For GaAlAs2 (P3m1), the pressure is varied until the band gap reaches 1.653 eV within 0.010 eV. All runs use G0W0@PBE in VASP. Before these calculations, all structures had been relaxed with PBEsol. Runs are available only at the following settings: 0, 2, 4 and 8 GPa.

At 0 GPa, the first run yields 1.488 eV.

With the first run at an end of the range and its value too low, only one direction is left to explore. The workflow continues with 4 GPa: 1.715 eV.

From the last two runs, a linear estimate places the target at about 2.9 GPa. At 2 GPa, the nearest setting available, the result is 1.648 eV.

The target of 1.653 eV is met within the tolerance after three runs.

The complete sequence of runs, as performed, is given in the table that follows.

| pressure (GPa) | band gap (eV) |
|---|---|
| 0 | 1.488 |
| 4 | 1.715 |
| 2 | 1.648 |